At which biaxial strain in the (010) plane does the mean nearest-neighbour distance of Ti2W3 (Fmmm) reach 2.662 Å, within 0.003 Å? Answered by r2SCAN calculations in the unnamed code. The settings are limited to -2.25, -1.5, -0.75 and 0 %.

Run 1, at 0 %, gives 2.727 Å. So far the value is too high. It is known that stretching a crystal usually moves its atoms apart, so the next run uses -1.5 % and gives 2.684 Å.

A straight line through the last two results points to about -2.27 %. -2.25 % is the nearest setting and gives 2.662 Å. This is within tolerance, and the search ends after three runs.

All runs above are tabulated here in order of execution.

```
strain (%)  mean nearest-neighbour distance (Å)
0                                         2.727
-1.5                                      2.684
-2.25                                     2.662
```